### Finding the pressure that gives AlGaBN3 (P3m1) a target change in volume per atom

Which pressure brings the change in volume per atom of AlGaBN3 (P3m1) to -1.0 % within 0.1 %? PBEsol runs in the unnamed plane-wave code decide it. Choice of setting is restricted to 2.5, 5, 7.5 and 10 GPa.

First run at 7.5 GPa: -3.1 %. Too low. A second run at 10 GPa shows which way to go. It gives -4.0 %. A straight line through the last two results points to about 1.7 GPa. 2.5 GPa is the nearest setting and gives -1.1 %. The target of -1.0 % is met within tolerance, so the search stops here.